Ca2ZnO3 (Immm): band gap as controlled by biaxial strain in the (001) plane

The question addressed here is what biaxial strain in the (001) plane gives Ca2ZnO3 (Immm) a band gap of 3.788 eV, to within 0.020 eV. Each step is a calculation with HSE06@PBE, carried out in GPAW. The crystal structures had been relaxed beforehand with PBE, not with the method used for these calculations. The available settings are limited to 0, +1.2, +2.4 and +3.6 %.

At 0 %, the starting point, the result is 4.201 eV.

The first run used a setting at one end of the available range, and its value was too high. Only settings on one side therefore remain, and the next is +2.4 %, which gives 3.943 eV.

The last two runs, joined by a straight line, point to about +3.8 %. Taking the nearest available setting, +3.6 %, gives 3.774 eV.

That lies close enough to 3.788 eV, and the search stops after three runs.